Goal for Nb2WMoO8 (C2/m): find the biaxial strain in the (100) plane that gives a maximum atomic spin moment of 0.73 μB, to within 0.01 μB. Runs are done in the unnamed code at the PBE level. Calculations are limited to 0, +0.8, +1.6 and +2.4 %.

The first setting tried is 0 %, which gives 0.50 μB. First run used the outermost setting, and the value was too low. That leaves settings on one side only. Next: +1.6 %, which gives 0.66 μB.

The last two runs, joined by a straight line, put the target near +2.30 %. Next is +2.4 %, the nearest available, with 0.73 μB. With 0.73 μB at +2.4 %, the search ends.